Setting the mean nearest-neighbour distance of HfTi5N6 (C2/m) through the biaxial strain in the (010) plane

The goal is a mean nearest-neighbour distance of 2.0893 Å for HfTi5N6 (C2/m), within 0.0020 Å. We look for the biaxial strain in the (010) plane that gives it. The runs use LDA in VASP. Nothing between the listed points is computed. The available settings are -0.8, 0, +0.8 and +1.6 %.

The first run is at 0 %. It gives 2.0776 Å. The value came out too low. What we know is that stretching a crystal usually moves its atoms apart. So +1.6 % is the sensible next step. It gives 2.0987 Å. The last two runs define a straight line. That line reaches the target around +0.89 %. So we go to +0.8 %, which gives 2.0884 Å. That result falls inside the tolerance. The search ends here, with three runs in total.